At which biaxial strain in the (0001) plane does the in-plane stress of SiC (R3m) come to 5.95 GPa, within 0.60 GPa? The following runs with PBEsol in VASP 6.6.1 settle this. In this workflow the setting can take the values -1, -0.5, +0.5 and +1 % and nothing in between.

The first run, at +0.5 %, gives 2.93 GPa. So far the result is too low, and more stretching needs more tensile stress. The search therefore moves to +1 %, on the side that corrects this, and obtains 5.73 GPa. The result is within the tolerance, which ends the search.